SnO2 (rutile): lattice parameter a against share of Sn replaced by Na

Goal: the share of Sn replaced by Na where SnO2 (rutile)'s lattice parameter a comes to 4.8367 Å, within 0.0040 Å. Calculations are done with PET-OMat-S in UPET 0.3.1. Runs are possible only at 0, 6.25, 12.5 and 25 %.

The first run is at 25 %. It gives 4.9238 Å.
The first value was too high, and it came from an end setting. Only one direction is open. The next run uses 12.5 % and gives 4.8723 Å.
A linear estimate from the last two runs gives about 3.9 %. The closest setting we can use is 6.25 %. The result is 4.8678 Å.
This moved toward the target, but not far enough. The next run is at 0 %. It gives 4.8372 Å.
This meets the target 4.8367 Å. No further runs are needed.